The task is to pick from 8 crystals of space group Cmmm the one whose density comes within 0.5 g/cm³ of 4.5 g/cm³. Calculations with MACE-MPA-0 in MACE are run for one candidate at a time.

The table below gives the mean atomic mass of each candidate, which is known in advance.

<table>
<tr><th>candidate</th><th>mean atomic mass (u)</th></tr>
<tr><td>Hf2SiSnO8</td><td>53</td></tr>
<tr><td>Zr2Sn3O10</td><td>47</td></tr>
<tr><td>TaNb3C4</td><td>63</td></tr>
<tr><td>Ni5Pt</td><td>81</td></tr>
<tr><td>ZrTiW12</td><td>168</td></tr>
<tr><td>Mg3ZnO4</td><td>25</td></tr>
<tr><td>ZrTi3O8</td><td>30</td></tr>
<tr><td>TaRe</td><td>184</td></tr>
</table>

For crystals of space group Cmmm, earlier results indicate that mean atomic mass and density mostly rise together: those with a higher mean atomic mass tend to have a higher density. We let this steer the search.

Beginning with TaRe, we find 18.7 g/cm³.

The value lies above the target, so the next candidate should have a lower mean atomic mass. We take ZrTi3O8, with 30 u, and obtain 4.4 g/cm³.

This crystal is therefore the one we were looking for.